### Finding the biaxial strain in the (001) plane that gives NiPtSi2 (Pm) a desired in-plane stress

For NiPtSi2 (Pm), the biaxial strain in the (001) plane is sought at which its in-plane stress comes to −4.97 GPa, within 0.50 GPa, by means of r2SCAN calculations performed with VASP. Calculations are available only at -1.6, -0.8, +0.8 and +1.6 %, so the answer can be given only in terms of these settings.

Starting at +1.6 %, the first run returns 4.46 GPa.
It is established that more stretching needs more tensile stress. As the value found up to this point is too high, the search continued at +0.8 %, where the calculation gave 2.31 GPa.
A linear estimate based on the last two runs puts the target near −1.91 %. Since the closest setting available is −1.6 %, the run is made there, with a result of −4.97 GPa.
This lies within the tolerance of the target, and the search therefore ends here.

Taken together, the runs of this section appear in the following table in chronological order.

\begin{tabular}{lr}
\hline
strain (\%) & in-plane stress (GPa) \\
\hline
1.6 & 4.46 \\
0.8 & 2.31 \\
-1.6 & -4.97 \\
\hline
\end{tabular}